**Matching a target minimum direct gap within a set of crystals of space group Imm2**

This section searches 9 crystals of space group Imm2 for a minimum direct gap of 2.088 eV within 0.060 eV. Each candidate is calculated in turn with r2SCAN in VASP. The crystal structures come from an earlier relaxation with PBEsol. The table below lists the known mean atomic mass of every candidate.

```
candidate     mean atomic mass (u)
In5SbAs2P2                    90.8
AlB2AsP2                      30.9
Ga5SbAs2P2                    68.2
Al5SbAs2P2                    46.8
Ga2InSbP2                     73.0
CsRbGa2BrCl5                  61.5
YAlGaN3                       37.9
Al2Ga3Sb3As2                  77.8
Ga3AsP2                       57.7
```

For crystals of space group Imm2, earlier results link a higher mean atomic mass to a mostly smaller minimum direct gap, and the search relies on this link. The search starts at Ga3AsP2, whose minimum direct gap is 1.875 eV. To bring the result up, we take a crystal with a lower mean atomic mass, namely YAlGaN3 at 37.9 u. Its result is 2.055 eV. The result matches the target within the tolerance, which identifies this crystal as the one sought.